We search 12 films that contain cadmium for an ionisation energy of 5.2 eV, within 0.1 eV, calculating one candidate at a time with PBE+D3(BJ) in GPAW. A relaxation with PBE preceded these calculations and fixed the structures. The candidates and their band gaps, as found in earlier calculations, are these:

\begin{tabular}{lrrr}
\hline
candidate & crystal structure & film & band gap (eV) \\
\hline
Cd2Si2BiAs3(11-20) & – & 8 Å, Bi at the surface & 0.2 \\
CaCd2As2(11-20) & P-3m1 & 8.9 Å & 0.4 \\
Cd2Si2SbAs3(11-20) & – & 8 Å, Sb at the surface & 0.3 \\
CdTe(11-20) & wurtzite & 7.0 Å & 1.8 \\
CdSnTe3(11-20) & R3m & 8.8 Å & 0.8 \\
Cd2AsCl(11-20) & P3m1 & 9.0 Å & 0.8 \\
Cd2Si2As3P(11-20) & – & 8 Å, P at the surface & 0.4 \\
In4CdAs4S(11-20) & R3m & 4.3 Å & 1.5 \\
ZnCdO2(11-20) & R3m & 5.1 Å & 1.1 \\
Cd3TeSeS(11-20) & P3m1 & 6.6 Å & 1.5 \\
Li4CdP2(11-20) & R-3m & 4.4 Å & 1.3 \\
ZnCdTe2(11-20) & P3m1 & 4.5 Å & 2.4 \\
\hline
\end{tabular}

For films that contain cadmium, previous calculations show a trend: the band gap and the ionisation energy mostly rise together. A larger band gap therefore suggests a higher ionisation energy.

The calculation for Li4CdP2(11-20), the first candidate, gives 3.8 eV. Since the value falls short of the target, ZnCdTe2(11-20) follows, with a larger band gap of 2.4 eV. It yields 5.6 eV. To lower the result, we choose CdTe(11-20), whose band gap of 1.8 eV is smaller. The calculation gives 5.5 eV. The result is above the target. We turn to In4CdAs4S(11-20), whose band gap is smaller at 1.5 eV, and obtain 5.2 eV. Its value matches the target of 5.2 eV within the tolerance, so this is the crystal the search looked for.